Tuning the band gap of HfSiO4 (I4_1/amd) by pressure

I look for the pressure that gives HfSiO4 (I4_1/amd) a band gap of 5.40 eV, within 0.01 eV. Method: PBEsol, run in the unnamed plane-wave code. Only -2, -1, 0, 0.9, 4.5, 15 and 22.5 GPa can be computed, so I stay with those.

I start at 22.5 GPa. It gives 5.78 eV.

I started at one end of the available settings and the value was too high. Every remaining setting lies on one side. With 0.9 GPa the value is 5.40 eV. This result is within the tolerance, so no further runs are needed.